The question was at which pressure the lattice parameter c of BaSrZr2O6 (P4/mmm) would be 8.27 Å, with a tolerance of 0.01 Å. It was answered by runs with PBE in Quantum ESPRESSO. At no setting other than 0, 2, 4, 6 and 8 GPa was a run possible.

At 0 GPa, the starting point, the result was 8.40 Å.

2 GPa was tried next and gave 8.37 Å. It had been chosen because the value was too high and because pressure usually shortens the lattice parameters.

A straight line through the last two runs reached the target at about 8.7 GPa. The nearest available setting, 8 GPa, gave 8.27 Å.

The target of 8.27 Å was thereby met within the tolerance, and the search ended after three runs.